The aim is a volume per atom of 11.995 Å³ for Sc3In2N5 (R-3m), within 0.030 Å³. The biaxial strain in the (0001) plane required is searched for with MACE-MPA-0+D3(BJ) in MACE. Calculations are available for -1.5, -0.75, 0, +0.75 and +1.5 % only.

At 0 %, the first run yields 11.732 Å³. So far the value is too low. +0.75 % is tried next, since stretching a crystal usually gives it more volume. It gives 11.858 Å³. A straight line through the last two runs reaches the target at about +1.57 %. The nearest available setting, +1.5 %, gives 11.984 Å³. The target of 11.995 Å³ is met within the tolerance, and the search is stopped.

All runs described above are listed below in the order in which they were made.

| strain (%) | volume per atom (Å³) |
|---|---|
| 0 | 11.732 |
| 0.75 | 11.858 |
| 1.5 | 11.984 |